We determine the strain along [1-100] under uniaxial stress at which the volume per atom of Mg2ZnO3 (P-3m1) reaches 9.44 Å³, within 0.01 Å³, using rigid-ion Morse calculations in LAMMPS 22 Jul 2025. Calculations are available only at -0.8, 0, +0.8 and +1.6 %.

The calculation at 0 %, the starting point, gives 9.37 Å³.

It is known that stretching a crystal usually gives it more volume. As the result was too low, the search moved to +1.6 % and obtained 9.44 Å³. This value falls within the tolerance, and no further runs are needed.